Objective: the pressure at which MnCdO2 (R-3m) has a lattice parameter a of 3.28 Å, to within 0.01 Å. Method: SevenNet-l3i5 as implemented in SevenNet 0.13.0. Calculations are available only at the following settings: 0, 5, 10 and 15 GPa.

The first setting, 10 GPa, yields 3.19 Å. The result so far is too low. Given that pressure usually shortens the lattice parameters, 5 GPa is chosen next and yields 3.23 Å.

A linear fit to the two most recent results places the target near −1.2 GPa. At 0 GPa, the nearest setting available, the result is 3.28 Å. With this result inside the tolerance, the search concludes after three runs.

The following table gives each run described above, in the order in which it was made.

```
pressure (GPa)  a (Å)
10               3.19
5                3.23
0                3.28
```